**Matching a wanted minimum direct gap within a set of crystals that contain zirconium**

Which of 8 crystals that contain zirconium has a minimum direct gap of 2.37 eV, within 0.10 eV? The minimum direct gap is calculated for one candidate at a time, with LDA in SIESTA 5.4.2. Earlier calculations give the formation energy of each candidate. The table lists these values.

```
candidate      structure  formation energy (eV/atom)
MgZrO3              P4mm                     −3.1829
ZrO2            I4_1/amd                     −3.8470
ZrRuN2              C2/m                     −1.3601
ZrHf3Se2S6            Pm                     −1.7575
ZrCoP       half-Heusler                     −1.1222
ZrPtSe4           P2_1/m                     −0.8458
ZrHfSn2O6         P4/mmm                     −2.8529
Zr3TiO8             Amm2                     −3.8691
```

For crystals that contain zirconium, earlier results link the formation energy and the minimum direct gap. A higher formation energy mostly means a smaller minimum direct gap. The choice of candidates follows this rule.

1. ZrRuN2 is the first candidate. It gives 0.45 eV.
2. This is too low, so the next candidate has a lower formation energy: ZrHfSn2O6, with −2.8529 eV/atom. It gives 1.72 eV.
3. The last two results, on a straight line, put the target near −3.6169 eV/atom in formation energy. The nearest remaining candidate, ZrO2 (−3.8470 eV/atom), gives 4.03 eV.
4. A straight line through the last two points suggests a formation energy of about −3.1326 eV/atom. The candidate left that comes nearest is MgZrO3, with −3.1829 eV/atom. It gives 2.36 eV.

This crystal is the one we looked for. The search ends here.